Goal: find the strain along [110] under uniaxial stress at which the transverse strain of AlP (zinc blende) reaches 0.400 %, within 0.040 %. Calculations with GFN1-xTB in tblite 0.8.0 answer this. Runs are possible only at -1.6, -0.8, +0.8 and +1.6 %.

Run one is at +1.6 % and gives -0.404 %.

A crystal that is stretched in one direction usually shrinks across it. With the current value too low, that points to +0.8 %, which gives -0.206 %.

A straight line through the last two runs reaches the target at about -1.65 %. The nearest available setting is -1.6 %, which gives 0.405 %.

Target reached within the tolerance after three runs, so no further runs are needed.

The runs, in the sequence they were carried out:

```
strain (%)  transverse strain (%)
1.6                        -0.404
0.8                        -0.206
-1.6                        0.405
```